We calculate the change in volume per atom of 12 point defects in crystals that contain selenium one by one with PBE+D3(BJ) in VASP until one reaches −2.29 % within 0.08 %. The following table shows the distance to the site's neighbours of each candidate, taken from earlier calculations.

| candidate | crystal structure | defect | mean distance to neighbours (Å) |
|---|---|---|---|
| Sn3Se4S2 | Cm | I-doped, cell of 27 atoms | 3.0572 |
| HfSe2 | CdI2 type | N-doped, cell of 27 atoms | 2.0407 |
| Pt2TeSe2S | P3m1 | As-doped, cell of 24 atoms | 2.5358 |
| PtSn3Se8 | P2/m | Sb-doped, cell of 24 atoms | 2.7756 |
| In2TeSe | R3m | 7.14% Zn, −4.5% biaxial strain in the (0001) plane | 2.6276 |
| Zr2SeS3 | P3m1 | 16.7% As | 2.7504 |
| TiSn3Se5S3 | P3m1 | Sb-doped, cell of 36 atoms | 2.6920 |
| Hf3SeS5 | P3m1 | Zr-doped, cell of 36 atoms | 2.5591 |
| MoSeS | P-3m1 | Cl-doped, cell of 24 atoms | 2.4896 |
| W2TeSe3 | P3m1 | 8.33% Sb | 2.7453 |
| Mo2TeSe2S | P3m1 | P-doped, cell of 36 atoms | 2.4449 |
| TaWMo2Se8 | P3m1 | Br-doped, cell of 36 atoms | 2.6377 |

Earlier results for point defects in crystals that contain selenium show that those with a larger distance to the site's neighbours mostly have a larger change in volume per atom. This guides the choice of candidates.

For the first candidate, Cl-doped MoSeS, the calculation yields −0.18 %.

To bring the result down, we take a crystal with a smaller distance to the site's neighbours, namely N-doped HfSe2 at 2.0407 Å. Its result is −2.33 %.

This crystal is the one the search looks for, so it ends here.